## The formation energy as a selection criterion for crystals of space group Pmm2

Out of 11 crystals of space group Pmm2 we seek one whose formation energy is -1.906 eV/atom to within 0.080 eV/atom, computing the formation energy for one candidate at a time with PBEsol in VASP 6.6.1.

The following table lists the candidates with their mean atomic mass, which is known beforehand.

\begin{tabular}{lr}
\hline
candidate & mean atomic mass (u) \\
\hline
In2B2Bi3P & 113.65 \\
Al2SnPbO6 & 47.59 \\
MnFeCo2Pt4 & 126.12 \\
CoPtIrRuSi8 & 64.33 \\
LiHf2AlO6 & 48.69 \\
GaNiPd2 & 85.31 \\
GaIn3AsP3 & 72.75 \\
TiMnZnPb & 93.85 \\
ScCuSeS & 54.88 \\
MgZnCd2Te4 & 103.11 \\
W3TeO12 & 54.44 \\
\hline
\end{tabular}

A guide for the search comes from earlier results for crystals of space group Pmm2. Within this group, a higher mean atomic mass mostly goes with a higher formation energy. We start with LiHf2AlO6. Its formation energy comes out as -2.964 eV/atom. The value is too low. We move to a higher mean atomic mass and take GaIn3AsP3 (72.75 u), which gives -0.223 eV/atom. The straight line through the two latest results reaches the target at a mean atomic mass near 57.98 u, so ScCuSeS, at 54.88 u the nearest remaining choice, is calculated next. It gives -1.055 eV/atom. The value is too high. We move to a lower mean atomic mass and take W3TeO12 (54.44 u), which gives -1.861 eV/atom. With this the search is complete. This crystal meets the target of -1.906 eV/atom within the tolerance.